**A target mean nearest-neighbour distance among crystals that contain silver**

We ask which of 12 crystals that contain silver has a mean nearest-neighbour distance of 2.693 Å, within 0.030 Å. We compute the mean nearest-neighbour distance for one candidate at a time with PBE in the unnamed code.

The table below lists the known mean atomic mass of each candidate.

\begin{tabular}{lr}
\hline
candidate & mean atomic mass (u) \\
\hline
K2Ag2GeSe4 (Fddd) & 76 \\
AlAg6Sn (Pmm2) & 99 \\
Zn3Ga2Ag3 (Pmm2) & 82 \\
Ag8SO3 (F-43m) & 79 \\
Li2Ag2SO (Immm) & 46 \\
CuAg11Sn4 (Fmm2) & 108 \\
Al8Ni2CuAgPt4 (Imm2) & 80 \\
CaZrAg2Pb2 (P-62m) & 127 \\
Ag4SO (P-43m) & 80 \\
In2NiAg (F-43m) & 99 \\
Ag2S (antifluorite) & 83 \\
K3AgH2N2 (R3m) & 32 \\
\hline
\end{tabular}

Previous results on crystals that contain silver indicate that the mean nearest-neighbour distance is mostly larger where the mean atomic mass is higher. The search relies on this trend.

1. Our first candidate, Ag8SO3, yields 2.117 Å.
2. This falls short of the target. The next candidate has a higher mean atomic mass. We choose CuAg11Sn4, with 108 u, which yields 2.940 Å.
3. Since the value is above the target, we try AlAg6Sn, with a lower mean atomic mass of 99 u. This gives 2.902 Å.
4. The value lies above the target, so we move to a lower mean atomic mass. Ag2S has 83 u and gives 2.700 Å.

This crystal is therefore the one sought, and the search ends.